Here the target is a Debye temperature of 133.9 K for CuI (zinc blende), within 4.0 K, and the quantity we vary is the share of Cu replaced by Ag. Calculations are done with PBEsol in VASP. Keep in mind that calculations are available only at 0, 25, 50, 75 and 100 %, so the answer has to be one of these settings.

Starting at 100 %, we find 110.0 K. A value that is too low at an extreme setting leaves only one direction open. Accordingly, 75 % was examined next, and it gave 125.0 K. From the last two runs, a linear estimate gives roughly 60 %. The closest available choice is 50 %, where we find 142.5 K. Neither 50 % nor 75 % gives a result within the tolerance, although the target of 133.9 K lies between them and they are adjacent settings. The closest result is the one for 50 %, namely 142.5 K. A straight-line estimate between the two places the target at about 62 %.